Which of 9 crystals of four elements has an effective electron mass of 0.37 mₑ within 0.02 mₑ? To answer this, candidates were calculated one after another using PBEsol as implemented in SIESTA. Earlier calculations provide the band gap for every candidate. These values are collected in the following table.

```
candidate   structure  band gap (eV)
Zn4CdSe4S        Imm2           1.29
SiGe3Sn2N8         Cm           0.84
K3TaNb2O9          Cm           1.80
HfSiSn2O8         P-1           2.14
HfGe2SnO8        Cmm2           1.58
TlAgGeF6        F-43m           2.81
MnCdSeS            Cm           1.12
Zn4PTe2Br        Pmm2           0.83
Ba3ZrTi2O9     P4/mmm           1.75
```

For crystals of four elements, earlier calculations indicate that the effective electron mass is mostly larger where the band gap is larger. This relation informed the order in which candidates were examined.

1. The calculation for Zn4CdSe4S, the first candidate, gives 0.10 mₑ.
2. Being below the target, this result points to a larger band gap. HfSiSn2O8, with 2.14 eV, was therefore calculated next and gives 0.29 mₑ.
3. The value lies below the target. The next candidate, TlAgGeF6, has a larger band gap of 2.81 eV and yields 0.83 mₑ.

Although the rule guiding the search, combined with the results of three runs, indicates that the desired crystal should have a band gap of between 2.14 eV and 2.81 eV, none of the candidates still to be tried lies in that range, and the search therefore ends here. The value closest to the target of 0.37 mₑ was 0.29 mₑ, for HfSiSn2O8.